Searching crystals of space group I-4 for a crystal with a given effective hole mass

This report follows a search among 8 crystals of space group I-4. The target is an effective hole mass of 0.574 mₑ within 0.030 mₑ, and we calculate each candidate with PBE in GPAW. A relaxation with PBEsol provides the crystal structures for these calculations. For each candidate, the band gap is already known from earlier calculations:

| candidate | band gap (eV) |
|---|---|
| SiGeS4 | 2.325 |
| BaLiAgGeSe4 | 0.640 |
| Al4GaP5 | 1.600 |
| SiSnS4 | 2.203 |
| YV2InO8 | 2.050 |
| MgCdGe2P4 | 1.414 |
| TiSnSe4 | 0.470 |
| SiPbS4 | 0.859 |

The choice follows a trend from earlier results for crystals of space group I-4: where the band gap is larger, the effective hole mass is mostly larger.

First we calculate SiPbS4 and obtain 0.649 mₑ. Too high. We therefore turn to BaLiAgGeSe4, whose band gap is smaller at 0.640 eV, and obtain 0.569 mₑ. This crystal meets the criterion, and the search closes.